Finding the pressure that gives TiTaNbN3 (P3m1) a desired lattice parameter a

At which pressure does the lattice parameter a of TiTaNbN3 (P3m1) come to 3.0260 Å, within 0.0010 Å? We settle this by calculations with r2SCAN in VASP 6.6.1. Calculations are available only at the following settings: 0, 3, 6 and 9 GPa.

A first calculation at 0 GPa yields 3.0540 Å. The value so far is too high. Since pressure usually shortens the lattice parameters, the next setting to try is 3 GPa, which gives 3.0441 Å. A straight line through the last two runs reaches the target at about 8.5 GPa. The nearest available setting is 9 GPa, which gives 3.0257 Å. That is close enough to the target of 3.0260 Å, and the search stops.